## The biaxial strain in the (001) plane at which Si3Sn (P-4m2) reaches a target maximum zone-centre phonon frequency without LO shift

To find where the maximum zone-centre phonon frequency without LO shift of Si3Sn (P-4m2) equals 472.0 cm⁻¹ within 1.0 cm⁻¹, we vary the biaxial strain in the (001) plane and calculate each setting with LDA in the unnamed code. We compute this quantity only at -1.6, -0.8, 0, +0.8 and +1.6 %.

We start at 0 % and obtain 458.7 cm⁻¹. The value falls short of the target. Since one run does not reveal the direction, we calculate a second point at -1.6 % and obtain 471.6 cm⁻¹. This result lies within the tolerance, and the search ends.